**Identification of a crystal with a given surface energy among films that contain palladium**

Calculations with EAM in LAMMPS 22 Jul 2025 are made, one candidate after another, to find which of 11 films that contain palladium reaches a surface energy of 1.1 J/m² within 0.1 J/m².

For each of the candidates, the mean nearest-neighbour distance is already known from previous calculations and is shown below.

\begin{tabular}{lrrr}
\hline
candidate & crystal structure & film & mean nearest-neighbour distance (Å) \\
\hline
CoNi2Pd2(110) & I4mm & 5.6 Å & 2.53 \\
CoPd(11-20) & R-3m & 5.4 Å & 2.52 \\
AgPd3(100) & I4/mmm & 7.8 Å & 2.73 \\
TiAgPd2(100) & Pmmn & 9.2 Å & 2.77 \\
Ag2Pd(001) & Immm & 8.6 Å & 2.78 \\
Pd2Pt(001) & I4/mmm & 17.8 Å & 2.73 \\
Au2Pd(001) & I4/mmm & 18.1 Å & 2.79 \\
FeNi2Pd(100) & I4/mmm & 7.3 Å & 2.53 \\
MgPd2Pt5(100) & I4/mmm & 5.8 Å & 2.68 \\
Ag2Pd7(10-10) & P-31m & 8.3 Å & 2.69 \\
CoNiPd2(110) & Pmmm & 6.4 Å & 2.59 \\
\hline
\end{tabular}

Among films that contain palladium, a larger mean nearest-neighbour distance has generally gone together with a lower surface energy in earlier results, and the search makes use of this.

Starting with CoNiPd2(110), one obtains a surface energy of 1.6 J/m². This is too high, so a crystal with a larger mean nearest-neighbour distance is taken next: Au2Pd(001), whose mean nearest-neighbour distance is 2.79 Å. It gives 1.1 J/m². Since this result is within the tolerance, the crystal in question is the one looked for.